Among 14 crystals of four elements, we seek one whose formation energy is -0.518 eV/atom within 0.090 eV/atom, calculating candidates one by one with r2SCAN in VASP.

The mean atomic mass of each candidate is already known and listed below.

| candidate | structure | mean atomic mass (u) |
|---|---|---|
| ZrHf2Ti2N5 | C2/m | 61.4 |
| HfMoN2O2 | C2/m | 55.7 |
| Zn2GaPN4 | I-4 | 35.9 |
| Ga3In2Sb4As | Cm | 100.1 |
| HfSnTe2S2 | Imma | 102.8 |
| LuTiSi2O7 | C2/c | 35.5 |
| Ni2Pd2Si3Ge | Pm | 60.9 |
| Ca2NbSnO6 | P4/mmm | 38.8 |
| Mg2ZrSnO6 | I4/m | 35.5 |
| AlCd2AgTe4 | Amm2 | 108.8 |
| TaWCN | P-6 | 97.7 |
| Zn5HgSe2S4 | P3m1 | 67.8 |
| MgZnCdO3 | P1 | 41.7 |
| TiMoCN | R3m | 42.5 |

Earlier results show a trend among crystals of four elements: the mean atomic mass and the formation energy mostly rise together, so a higher mean atomic mass points to a higher formation energy. The candidates are chosen accordingly.

The search opens with MgZnCdO3, at -1.893 eV/atom.

The value is too low, which points to a higher mean atomic mass. The next candidate, Zn5HgSe2S4 at 67.8 u, gives -0.787 eV/atom.

A value that is too low calls for a higher mean atomic mass, so TaWCN, whose mean atomic mass is 97.7 u, is calculated next, giving -0.526 eV/atom.

This crystal is the one sought, which ends the search after three runs.